### Selecting from crystals of space group I4/mmm that contain carbon by density of states near the Fermi level

This section identifies which of 10 crystals of space group I4/mmm that contain carbon has a density of states near the Fermi level of 0.29 states/eV per atom, within 0.01 states/eV per atom. We calculated candidates one by one with PBE in Quantum ESPRESSO 7.5.

Earlier calculations provide the mean nearest-neighbour distance for all candidates. The table lists them.

| candidate | mean nearest-neighbour distance (Å) |
|---|---|
| Hf2Ta3C5 | 2.24 |
| Nb2V3C5 | 2.10 |
| YPd2B2C | 1.93 |
| Fe3C2 | 1.89 |
| HfTi2C3 | 2.15 |
| Ta3W2C5 | 2.21 |
| HfTi2CN2 | 2.12 |
| Ta3Nb2C5 | 2.23 |
| Hf2TaC3 | 2.26 |
| Nb2VCN2 | 2.11 |

We guided the choice by a trend seen in earlier results for crystals of space group I4/mmm that contain carbon. Those with a larger mean nearest-neighbour distance mostly show a lower density of states near the Fermi level. The first candidate is Fe3C2. Its density of states near the Fermi level is 0.96 states/eV per atom. The value is too high. The next candidate, Hf2TaC3, has a larger mean nearest-neighbour distance of 2.26 Å and gives 0.22 states/eV per atom. A straight line through the last two results points to a mean nearest-neighbour distance near 2.22 Å. The nearest candidate left is Ta3Nb2C5 (2.23 Å), and it gives 0.34 states/eV per atom. The linear estimate for the mean nearest-neighbour distance is 2.24 Å. Among those left, Hf2Ta3C5 is closest, at 2.24 Å. Its value is 0.29 states/eV per atom. This is the crystal that was sought.